Biaxial strain in the (100) plane needed for a chosen strain normal to the plane in Co2CuGe2 (Pmma)

Question: at which biaxial strain in the (100) plane does the strain normal to the plane of Co2CuGe2 (Pmma) come to −0.910 %, within 0.100 %? I answer it with MACE-MPA-0 calculations in MACE. Runs are possible at -1.6, -0.8, +0.8 and +1.6 % only.

At −0.8 % the result is 0.638 %. The value so far is too high. Since a crystal that is stretched in a plane usually gets thinner across it, I moved to +0.8 %, which gave −0.583 %. The last two points, joined by a straight line, put the target near +1.23 %. Closest available: +1.6 %. It gives −1.113 %. No setting meets the tolerance. The target lies between the results of +0.8 % and +1.6 %, but neither is close enough. The closer one is +1.6 %, with −1.113 %. A straight line between the two results reaches −0.910 % at about +1.29 %.